Here's a search through 12 crystals of space group P6_3/mmc for a maximum instantaneous d-shell moment of 2.347 μB (tolerance 0.050 μB). Each maximum instantaneous d-shell moment is a PBEsol+DMFT calculation in w2dynamics 1.1.5 on the bands of Quantum ESPRESSO 7.5, done one candidate at a time. The atomic positions and cells were relaxed with r2SCAN first, and the calculations here were run on those structures. The calculations assume a paramagnet at 600 K. From earlier calculations we already know the maximum lasting d-shell moment of every candidate:

```
candidate	max. lasting moment of a d shell (μB)
Ti2S	0.1
Ni3Ge	0.1
Fe3As	1.8
Ni3Sn	0.1
Ti3GaN2	0.1
MoN	0.1
Mn3Ge	3.1
Cr3Ge	0.3
MgCrN2	0.1
Ti3AlC2	0.1
BaNiS3	0.0
V2GeC	0.1
```

The earlier results for crystals of space group P6_3/mmc point to a trend: a larger maximum lasting d-shell moment mostly goes along with a larger maximum instantaneous d-shell moment. That's what guides the choice here. Starting with Ni3Sn, the calculated maximum instantaneous d-shell moment is 0.985 μB. Too low means going to a larger maximum lasting d-shell moment. For Mn3Ge (maximum lasting d-shell moment 3.1 μB) the result is 3.380 μB. A straight-line fit to the last two points suggests a maximum lasting d-shell moment of about 1.8 μB. That makes Fe3As (1.8 μB) the best remaining pick, and it comes out at 2.360 μB. This one meets the target of 2.347 μB, so the search ends here after three runs.